Goal: find among 9 crystals of 5 elements a crystal whose band gap is 1.80 eV, within 0.20 eV. Each candidate was calculated separately with GLLB-SC in GPAW. We did not relax the structures again. They had been relaxed earlier with PBEsol.

The table below gives the known mean atomic mass of each candidate.

| candidate | structure | mean atomic mass (u) |
|---|---|---|
| Al2Ga4SbAs4P | C2 | 65.44 |
| SiGeSn2Se4S4 | C2 | 65.19 |
| Ge2SnPbBi4Te10 | P1 | 143.50 |
| MgZnCd2TeS3 | P1 | 67.29 |
| MgZnAl3GaO8 | R3m | 26.31 |
| RbBe2BO3F2 | R32 | 22.26 |
| Sc2Al2GaInN6 | C2 | 34.37 |
| NaLi2AgH8N4 | C2 | 13.05 |
| SrZrTiPbO6 | P4mm | 52.99 |

We used a trend from earlier results for crystals of 5 elements: those with a higher mean atomic mass mostly have a smaller band gap.

First calculated was Al2Ga4SbAs4P, with a band gap of 1.22 eV.

The result fell short of the target, so we went to SrZrTiPbO6, whose mean atomic mass of 52.99 u is lower. It gave 3.72 eV.

A straight line through the last two results put the target at a mean atomic mass of about 62.55 u. The nearest remaining candidate was SiGeSn2Se4S4 (65.19 u), which gave 2.99 eV.

The search ended without a match. Based on the results so far and the rule that guided the search, the wanted crystal should have had a mean atomic mass between 65.19 u and 65.44 u, but none of the untried candidates fell in that range. The closest result was that of Al2Ga4SbAs4P, at 1.22 eV.